For Mg2ZnCdO4 (P4/mmm), which biaxial strain in the (100) plane brings the volume per atom to 10.889 Å³, within 0.008 Å³? We calculate it with PBE, using VASP. Only -1.5, -1, -0.5 and 0 % are possible settings for a run here.

We start at -1 % and get 10.942 Å³.

The current value is too high, and stretching a crystal usually gives it more volume. So the next run uses -1.5 %. The result is 10.886 Å³. That lands within the tolerance around the target 10.889 Å³, and we stop.